### The biaxial strain in the (0001) plane required for a chosen volume per atom in TiFe2 (P6_3/mmc)

The volume per atom of TiFe2 (P6_3/mmc) depends on the biaxial strain in the (0001) plane. We seek the setting that gives 11.645 Å³, within 0.030 Å³, using calculations with PBEsol in VASP. The admissible settings for a run are -4.5, -3, -1.5 and 0 %. No other values can be treated.

At 0 %, the initial run gives 11.823 Å³. Because stretching a crystal usually gives it more volume, a result that is too high tells us on which side of the current setting to look. The next run uses -3 % and yields 11.425 Å³. A straight line through the last two runs reaches the target at about -1.3 %. The nearest available setting is -1.5 %, which gives 11.629 Å³. The result therefore meets the target within the tolerance. In total, three runs were needed.